Finding the biaxial strain in the (0001) plane for a target maximum zone-centre phonon frequency without LO shift in WSe2 (P6_3/mmc)

For WSe2 (P6_3/mmc), the biaxial strain in the (0001) plane is varied until the maximum zone-centre phonon frequency without LO shift reaches 307.9 cm⁻¹, within 0.5 cm⁻¹. Each value comes from LDA in GPAW 26.7.0. Settings available for runs: 0, +1, +2 and +3 %. Intermediate values are not covered.

The search begins at 0 %, with a result of 310.5 cm⁻¹. +2 % is tried next and gives 304.7 cm⁻¹. It was the only direction left, because the first run used an extreme setting and its value was too high.

A linear estimate from the last two points puts the target near +0.9 %. We run at +1 %, the closest setting, and get 307.7 cm⁻¹. This is within the tolerance, so the search ends.